A target effective electron mass among crystals of space group P3m1 that contain nitrogen

Calculations with r2SCAN in VASP are made, candidate by candidate, to find which of 10 crystals of space group P3m1 that contain nitrogen reaches an effective electron mass of 0.257 mₑ within 0.020 mₑ. All structures had previously been relaxed using PBEsol. The table below lists the band gap of each candidate, taken from earlier calculations.

| candidate | band gap (eV) |
|---|---|
| B2PN | 0.46 |
| Al3P2N | 0.50 |
| AlBN2 | 4.74 |
| YAlInN3 | 2.06 |
| ZnSiN2 | 1.13 |
| La2AsN | 1.14 |
| AlGaInN3 | 1.12 |
| Sc2AsN | 1.27 |
| Y2AsN | 1.55 |
| YScN2 | 1.63 |

Among crystals of space group P3m1 that contain nitrogen, a larger band gap has mostly gone with a larger effective electron mass in earlier results. The choice of candidate is guided by this.

For YAlInN3, the first candidate, an effective electron mass of 0.471 mₑ is obtained.

As the last value lies above the target, AlGaInN3, with a smaller band gap of 1.12 eV, follows. It yields 0.179 mₑ.

The last two results, joined by a straight line, point to a band gap of about 1.37 eV. The candidate Sc2AsN, with 1.27 eV, lies closest and gives 1.029 mₑ.

A smaller band gap is sought because the last value is too high. The candidate ZnSiN2 (1.13 eV) is taken and gives 0.259 mₑ.

This crystal is therefore the one sought, and the search ends after four runs.